Calculations with PBEsol in GPAW were used to find the biaxial strain in the (0001) plane giving SiC (P6_3mc) a band gap of 1.901 eV, within 0.020 eV. No runs were possible between or beyond the listed settings, which were 0, +1.5, +3 and +4.5 %.

At +4.5 %, the first run gave 1.594 eV. After the first run at an extreme setting gave a value that was too low, the search was limited to settings on one side. The result for +3 % was 1.717 eV.

Still short of the target after a step in the right direction, the search continued to +1.5 %. It gave 1.833 eV. The last two runs, joined by a straight line, met the target near +0.6 %. The next run used 0 %, as near as was available, and gave 1.908 eV. With this the target was reached within the tolerance. The search took four runs in total.